**Worked example: tuning the transverse strain of GaN (wurtzite) through the strain along [11-20] under uniaxial stress**

Suppose we need GaN (wurtzite) with a transverse strain of -0.095 %, within 0.020 %. Which strain along [11-20] under uniaxial stress achieves this? Calculations with PET-OMat-S+D3(BJ) in UPET will tell. Calculations are available only at the following settings: -1, -0.5, +0.5 and +1 %.

We begin at -0.5 % and obtain 0.104 %. So far the result is too high. We know that a crystal that is stretched in one direction usually shrinks across it. Following that, the next run uses +0.5 % and yields -0.108 %.

That value lies close enough to the target of -0.095 %, and the search stops after two runs. An interpolated estimate for exactly -0.095 % is about +0.439 %.